We're searching for the biaxial strain in the (0001) plane that gives TiPt6Si2 (P-6) a mean nearest-neighbour distance of 2.4856 Å, plus or minus 0.0030 Å, by running PBEsol in VASP 6.6.1 at several settings. Runs exist for -3, -2, -1 and 0 %. Those are the only settings we can pick from.

So first we try 0 %. That gives 2.4915 Å. The current value is too high. It is known that stretching a crystal usually moves its atoms apart. Following that, the next setting is -2 %, with a result of 2.4606 Å. Somewhere between -2 % and 0 % the target must be reached, so we try -1 % next and get 2.4766 Å. Here we run out of settings. The target, 2.4856 Å, falls between the results for -1 % and 0 %, which sit next to each other in the list, yet both miss the tolerance. The nearest is 0 % with 2.4915 Å, and a linear estimate between them puts the target at roughly -0.4 %.